At which pressure does BPO4 (I-4) reach a shear modulus of 67 GPa, to within 1 GPa? This is settled by PBEsol calculations run in Quantum ESPRESSO 7.5. Runs can be done at 0, 4, 8 and 16 GPa only.

The search starts at 0 GPa, which gives 60 GPa.

Since the opening run already used the extreme setting and fell short, the search can only move one way from here. Running 8 GPa next: 67 GPa. That is within tolerance, so the search stops here.